# The band gap of SnSeS (single layer) as a function of biaxial strain in its plane: work so far

For SnSeS (single layer), the task is to tune the biaxial strain in its plane until the band gap is 1.15 eV, within 0.01 eV. Each setting is calculated with PBE in GPAW. The calculations can be done at 0, +1.5, +3 and +6 % and at no other settings.

The first run, at 0 %, gives 0.98 eV. The first run already used the setting at the end of the range, and its value came out too low. Only settings on one side remain, so the next run used +3 %, which gave 1.12 eV.

We are closer but not there yet, so we continued in the same direction to +6 %. It gives 1.15 eV. That result falls inside the tolerance, and the search ends after three runs.